# Searching crystals that contain indium for a target effective electron mass

Question: which of 10 crystals that contain indium has an effective electron mass of 0.43 mₑ, within 0.02 mₑ? The effective electron mass is calculated one candidate at a time with r2SCAN in the unnamed code. Each candidate's minimum direct gap is already known from earlier calculations, as listed below.

```
candidate            minimum direct gap (eV)
Li2In2SeS3 (C2)                         2.50
Li2ScInO4 (I-4m2)                       4.10
YInF6 (P4/mmm)                          5.84
GaInAs2 (Pmn2_1)                        0.34
LuGa2InO6 (P-3m1)                       2.50
In4SbAsP2 (I-42m)                       0.33
GaInS3 (P6_3/mmc)                       0.34
ZnAlInO4 (Imma)                         2.80
KIn2Cl3 (Immm)                          2.48
YSc8Ga2InN12 (C2/m)                     0.91
```

In earlier results for crystals that contain indium, minimum direct gap and effective electron mass mostly rise together: a larger minimum direct gap goes with a larger effective electron mass. The next candidate is chosen on that basis.

In4SbAsP2 is calculated first and gives 0.03 mₑ.

The result is too low. Moving to a larger minimum direct gap, ZnAlInO4 at 2.80 eV gives 0.28 mₑ.

A linear estimate puts the target at a minimum direct gap of about 4.28 eV. Li2ScInO4 comes nearest with 4.10 eV and yields 0.43 mₑ.

This crystal is the one that was looked for, and the search ends.